I ask which of 9 crystals that contain scandium has a formation energy of −0.73 eV/atom, within 0.08 eV/atom, and calculate the formation energy one candidate at a time with PBEsol in VASP. The mean nearest-neighbour distance of each candidate is known from earlier calculations and is listed in the table below.

| candidate | mean nearest-neighbour distance (Å) |
|---|---|
| Sc3Al3GaBN8 (Pm) | 1.845 |
| ScGa2InO6 (P1) | 1.931 |
| ScHfIr4 (F-43m) | 2.734 |
| MgSc2 (P6_3/mmc) | 3.000 |
| ScTi2TlS6 (Pmm2) | 2.402 |
| La2ScAlO6 (R-3) | 2.024 |
| Sc2AsPO8 (I-4m2) | 1.713 |
| Sc3Si6N11 (P4bm) | 1.781 |
| ScTiSi (P4/nmm) | 2.705 |

Among crystals that contain scandium, a larger mean nearest-neighbour distance has mostly gone with a higher formation energy in earlier results, and I rely on this to choose among the candidates.

La2ScAlO6 is calculated first and gives −3.53 eV/atom. Since the value is too low, the next candidate should have a larger mean nearest-neighbour distance. I take ScHfIr4 (2.734 Å), which yields −0.69 eV/atom. This crystal matches the target of −0.73 eV/atom within the tolerance, so it is the one I was looking for. The search took two runs.